The bulk modulus across crystals of space group Pm-3m that contain phosphorus and the search for a chosen value

This section seeks, among 9 crystals of space group Pm-3m that contain phosphorus, a crystal whose bulk modulus equals 112.54 GPa to within 2.00 GPa, with each candidate calculated in turn using SevenNet-0 as implemented in SevenNet.

Previous calculations supply the mean nearest-neighbour distance of all candidates considered here, which are listed in the following table.

```
candidate  mean nearest-neighbour distance (Å)
Sn4AsP3                                   2.82
Sn4As3P                                   2.89
Al4As3P                                   2.62
Ca3GeP                                    2.91
Ca3PF3                                    2.67
Al4AsP3                                   2.57
Y4PS3                                     2.79
Y4P3S                                     2.82
Y3InP4                                    2.84
```

For crystals of space group Pm-3m that contain phosphorus, earlier results indicate that a larger mean nearest-neighbour distance mostly comes with a lower bulk modulus. This relation is used to direct the search.

The search opens with Al4As3P, for which the bulk modulus comes to 83.52 GPa.

Since this is too low, a crystal with a smaller mean nearest-neighbour distance is taken next: Al4AsP3, with a mean nearest-neighbour distance of 2.57 Å, which gives 112.54 GPa.

This is accordingly the crystal that the search set out to find.